# Searching crystals that contain selenium for a target effective hole mass

Calculations with GPAW at the PBE+D3 level are applied to 11 crystals that contain selenium, one at a time, to find a crystal whose effective hole mass is 0.146 mₑ within 0.010 mₑ. Structural relaxation preceded the calculations and was performed with PBE+D3(BJ).

The table below lists the band gap of each candidate, taken from earlier calculations.

```
candidate    structure  band gap (eV)
GaIn2Se3            Cm           0.41
BiSbTeSe2          R3m           0.34
Sn3Se5S             R3           0.46
Al6Se5S             Cm           1.19
GaIn3Se3S         P3m1           0.39
Ga3InTeSe3        P3m1           0.38
Ga3InSe3S         P3m1           0.69
Ga4In4Se5S3       P3m1           0.60
Ga6Se5S             Cm           0.88
Ga2TeSe           P3m1           0.32
Ga4TeSe3          P3m1           0.45
```

The choice of candidates was guided by earlier results for crystals that contain selenium, in which a larger band gap is mostly accompanied by a larger effective hole mass.

Calculated first, BiSbTeSe2 has an effective hole mass of 0.124 mₑ. Because the last value is too low, GaIn3Se3S is chosen next for its larger band gap of 0.39 eV, yielding 0.148 mₑ. The crystal thus satisfies the requirement, and the search concluded after two runs.